# Locating a prescribed density of states near the Fermi level within films that contain chromium

Which of 10 films that contain chromium has a density of states near the Fermi level of 0.301 states/eV per atom, within 0.020 states/eV per atom? The density of states near the Fermi level is calculated with r2SCAN in VASP, one candidate at a time. Known values of the mean nearest-neighbour distance, from previous calculations, for all candidates:

| candidate | crystal structure | film | mean nearest-neighbour distance (Å) |
|---|---|---|---|
| CrO2(100) | P4_2/mnm | 11.0 Å | 1.8546 |
| Cr2In(110) | I4/mmm | 4.3 Å | 2.2712 |
| CrMoSi2(001) | P2_1 | 4.7 Å | 2.3339 |
| CrP2(100) | C2/m | 7.1 Å | 2.3073 |
| NbCrO4(100) | I-4m2 | 5.8 Å | 1.8930 |
| CrB4(010) | Pnnm | 8.2 Å | 1.7594 |
| HfTiCrN3(010) | Imm2 | 8.6 Å | 2.0885 |
| Sr2CrO4(001) | I4/mmm | 12.6 Å | 2.1065 |
| Nb2Cr2CN(110) | P4mm | 6.4 Å | 2.0356 |
| Nb2CrCN2(010) | Imm2 | 4.3 Å | 2.0810 |

The choice of the next candidate follows a trend from earlier results for films that contain chromium: where the mean nearest-neighbour distance is larger, the density of states near the Fermi level is mostly higher as well.

First, Cr2In(110) is calculated. Result: 0.755 states/eV per atom. Too high. A crystal with a smaller mean nearest-neighbour distance is chosen, CrO2(100) (1.8546 Å), and gives 0.310 states/eV per atom. The search ends with this crystal.